**Looking through crystals of space group C2/m for a suitable Debye temperature**

There are 11 crystals of space group C2/m to choose from, and the one wanted has a Debye temperature of 146.6 K, to within 10.0 K. Its Debye temperature is found by calculations with SevenNet-l3i5 in SevenNet 0.13.0, done for one candidate after another. The table below lists the volume per atom of each candidate, taken from earlier calculations.

| candidate | volume per atom (Å³) |
|---|---|
| HfSi3S8 | 19.13 |
| NbW3Si6Ge2 | 14.43 |
| Ni4Pd | 11.88 |
| Ba2PbBiS6 | 27.99 |
| Al2AgAuO4 | 11.52 |
| Hf2SiGeO8 | 10.76 |
| Sr2PtSeO6 | 15.36 |
| CoNi2Rh | 11.65 |
| TaNbC2 | 11.34 |
| Sr2BiSbO6 | 15.29 |
| CaCdF4 | 13.92 |

Among crystals of space group C2/m, the Debye temperature has mostly been found to decrease as the volume per atom becomes larger in earlier results, so this helped decide which candidate to try next.

1. The search starts with CoNi2Rh, which gives 464.2 K.
2. The value is too high. The next choice is therefore Ba2PbBiS6, which has a larger volume per atom of 27.99 Å³, and its result is 139.7 K.

Since this lies within the tolerance, this crystal is the one being searched for.